Goal: find the share of In replaced by Nb at which InN (rock salt) has a volume per atom of 11.07 Å³, give or take 0.10 Å³. Method: PET-OMAD-S in UPET 0.3.1. The settings we could run are 0, 25, 50, 75 and 100 %. Nothing in between was computed.

The first calculation, at 100 %, gives 10.50 Å³. The value from the first run is too low, and that run used the end setting of the range. So the only settings worth trying are on the opposite side. With 75 % the result is 11.03 Å³. This one is inside the tolerance, and the search ends with two runs.